## Which of the crystals that contain phosphorus has the wanted volume per atom

The task is to find, among 10 crystals that contain phosphorus, one with a volume per atom of 15.52 Å³, give or take 0.70 Å³. Each candidate is calculated in turn with PBE in SIESTA.

Each candidate comes with a known mean atomic mass:

```
candidate        mean atomic mass (u)
GaInP2 (Amm2)                    61.6
YAlAsP (R3m)                     55.4
Cd2PCl (P3m1)                    72.8
Ga4AsPN2 (Pmm2)                  51.6
Al2Ga2AsP3 (Pm)                  45.2
TaNbP2O10 (Pm)                   35.4
VPO4 (Cmcm)                      24.3
B6PN5 (P31m)                     13.8
In2B5P7 (R3m)                    35.8
In3As2P (I-4m2)                  87.5
```

Earlier results for crystals that contain phosphorus show a pattern. Those with a higher mean atomic mass mostly have a larger volume per atom. That helps steer the search. The first calculation is for GaInP2. It yields 24.04 Å³. This is above the target. A candidate with a lower mean atomic mass should help, and In2B5P7 has one, at 35.8 u. Its result is 15.49 Å³. This crystal matches 15.52 Å³ closely enough. The search is over.